We sought, among 8 crystals that contain germanium, a crystal with an elastic constant C33 of 137.8 GPa to within 8.0 GPa. Candidates were calculated one after another with AM05 using SIESTA.

For each candidate, the mean nearest-neighbour distance is already available from earlier calculations and is given in the table below.

| candidate | mean nearest-neighbour distance (Å) |
|---|---|
| GeSn2S3 (P-3m1) | 2.805 |
| SrGeN2 (P4/nmm) | 2.054 |
| Li2GeN2 (I4/mmm) | 1.867 |
| MgGeN2 (R3m) | 1.892 |
| Si3Ge (P-4m2) | 2.380 |
| KGeI2Br (P4/mmm) | 3.075 |
| GeO2 (rutile) | 1.901 |
| Ge3SeS2 (P-3m1) | 2.720 |

Earlier results establish a tendency within crystals that contain germanium: those with a larger mean nearest-neighbour distance mostly have a lower elastic constant C33. The candidates were chosen with this in mind.

The first candidate, SrGeN2, gives an elastic constant C33 of 194.9 GPa. The value lies above the target. The next candidate, Si3Ge, has a larger mean nearest-neighbour distance of 2.380 Å and gives 141.7 GPa. With the tolerance met, this crystal is identified as the one sought.